This search goes through 12 crystals of space group P6/mmm that contain platinum one at a time, calculating the density with PBE in the unnamed code, until one reaches 5.593 g/cm³ within 0.500 g/cm³.

The mean atomic mass is available for all the candidates, as follows.

| candidate | mean atomic mass (u) |
|---|---|
| HfPt2 | 189.55 |
| PtGe | 133.86 |
| Hf4Pt | 181.81 |
| Pd4Pt | 124.15 |
| Pt2Te | 172.59 |
| Pt2Ir | 194.13 |
| Pt2As | 155.03 |
| TlPt | 199.73 |
| PtSe2 | 117.67 |
| CaPtH2 | 59.29 |
| Al3Pt | 69.01 |
| GaPt2F | 119.72 |

As a guide: in earlier results for crystals of space group P6/mmm that contain platinum, a higher mean atomic mass usually came with a higher density.

First up is Pt2As, which gives 15.120 g/cm³. Since that is too high, CaPtH2 is run next for its lower mean atomic mass (59.29 u). It gives 6.011 g/cm³. This crystal meets the target of 5.593 g/cm³, so no further candidates need checking.